For Si3Sn (Fmm2), we look for the thickness of a hydrogen-capped film with (010) faces at which the minimum direct gap equals 1.82 eV to within 0.07 eV. Each run uses PBEsol in GPAW 26.7.0. Runs are possible only at 4.8, 9.6, 14.4 and 19.2 Å, so the answer is limited to these settings.

At 9.6 Å, the first result is 0.88 eV. Too low, but a single run does not tell us the direction. At 14.4 Å the result is 0.56 eV. Reversing direction, the run at 4.8 Å returns 1.85 eV. The result is close enough to 1.82 eV, and no further runs are needed.

The runs from this report are summarised below in the order they were made.

| thickness (Å) | minimum direct gap (eV) |
|---|---|
| 9.6 | 0.88 |
| 14.4 | 0.56 |
| 4.8 | 1.85 |